We look for the biaxial strain in the (10-10) plane that brings the density of SrAuAs (P6_3/mmc) to 7.523 g/cm³, allowing a deviation of 0.030 g/cm³. Each run uses PBE in the unnamed code. Keep in mind that the crystal can be computed at -3, -1.5, 0, +1.5 and +3 % only.

We start at 0 %. The result is 7.838 g/cm³.

It is known that stretching a crystal usually lowers its density. Since the value so far is too high, this points the search toward +3 %, and that setting gives 7.516 g/cm³.

Since this value lies within the tolerance, no further run is needed.